The question is: what biaxial strain in the (0001) plane brings the mean nearest-neighbour distance of Ba3Mn2IrO9 (R3m) to 2.077 Å, to within 0.003 Å? The calculations use PBEsol in Quantum ESPRESSO. Only the following settings can be used in a run: -4.5, -3, -1.5 and 0 %.

Starting at 0 %, the calculation gives 2.101 Å. At this point the result is too high. It is known that stretching a crystal usually moves its atoms apart. Applying this, the next setting is -3 %, and the run gives 2.071 Å. Between -3 % and 0 % the result passes the target. The run at -1.5 %, inside this range, gives 2.086 Å. The target of 2.077 Å lies between the results of -3 % and -1.5 %. These two settings are neighbours, so there is nothing left to try between them, and neither result is within the tolerance. The closer result belongs to -3 %, at 2.071 Å. By linear interpolation, the target would be reached at about -2.4 %.